**Screening crystals that contain carbon for a target effective electron mass**

Which of 11 crystals that contain carbon reaches an effective electron mass of 0.32 mₑ, within 0.03 mₑ? To answer this, the effective electron mass is computed with PBE in VASP for one candidate at a time.

Each candidate's band gap has been calculated before, and the table below summarizes these results.

```
candidate   structure  band gap (eV)
MgCN2            R-3m           3.75
Ag2CO3           C2/m           0.43
HfTiSi8C10         Cm           1.03
SiCO4            P2_1           5.82
MgCdB4C4         P2/m           0.50
Hf2Si3C5          R3m           0.77
Lu3C2I          P-3m1           0.40
KCaCO3F         P-6m2           4.35
KMgCO3F         P-6m2           3.55
Zr3Si5C8         P3m1           0.83
Ca2SiCO6          R32           3.75
```

Among crystals that contain carbon, earlier results show that those with a larger band gap mostly have a larger effective electron mass. This guides the choice of the next candidate. The search starts with SiCO4, and the calculation gives 1.05 mₑ. Since the result lies above the target, a crystal with a smaller band gap is taken next: Lu3C2I, at 0.40 eV, which gives 0.27 mₑ. From the last two points, a linear estimate suggests a band gap of roughly 0.75 eV. The candidate nearest to this is Hf2Si3C5, with 0.77 eV, and its result is 0.74 mₑ. The linear estimate from the last two results is a band gap of about 0.44 eV. Among those left, Ag2CO3 lies closest (0.43 eV) and gives 0.55 mₑ. The search finishes without success after four runs. The computed values, read together with the selection rule, narrow the expected band gap to the range from 0.40 eV to 0.43 eV, and no candidate that has not yet been run lies within it. The closest of the completed calculations was for Lu3C2I, which gave 0.27 mₑ.